For Zn5Te2Se3 (Imm2), the aim is a mean nearest-neighbour distance of 2.495 Å, within 0.001 Å. The strain along [001] under uniaxial stress is varied, and each setting is calculated with Stillinger-Weber in LAMMPS 22 Jul 2025. The accessible settings are limited to -1, 0, +1 and +2 %.

Starting at -1 %, the calculation returns 2.492 Å. The value so far is too low. It is known that stretching a crystal usually moves its atoms apart. The next run therefore uses +1 %, which gives 2.498 Å. Fitting a straight line through the last two runs suggests about 0.0 %. At 0 %, the nearest available setting, the value is 2.495 Å. This result is within the tolerance. No further run is needed.